Using the unnamed code with r2SCAN+rVV10, we search for the biaxial strain in the (0001) plane at which MoSnSe2S2 (P3m1) reaches a mean nearest-neighbour distance of 2.5726 Å, within 0.0010 Å. Calculations are available only at the following settings: -0.75, 0, +0.75 and +1.5 %.

A first run at 0 % yields 2.5595 Å. The value so far is too low. Since stretching a crystal usually moves its atoms apart, the next setting should lie on the side this indicates, so we try +0.75 %. It gives 2.5660 Å. Taking the last two runs and joining them with a straight line, we expect the target at roughly +1.51 %. The closest available setting, +1.5 %, gives 2.5732 Å. The search therefore ends after three runs, since the result is within the tolerance.